The question is at which biaxial strain in the plane normal to [001] the shortest interatomic distance of SrCl2 (fluorite) reaches 3.095 Å, within 0.004 Å. I answered it with PBE calculations in the unnamed code. At the moment the only settings I can compute are -2.5, -2, -1.5, -0.5, 0, +0.5, +1, +1.5, +2.5 and +3 %.

At 0 %, the first result is 3.049 Å.

The current value is too low. The relevant fact here is that stretching a crystal usually moves its atoms apart. Following it, the next setting is +3 %. That run gives 3.097 Å. That is within the tolerance, so the search stops here.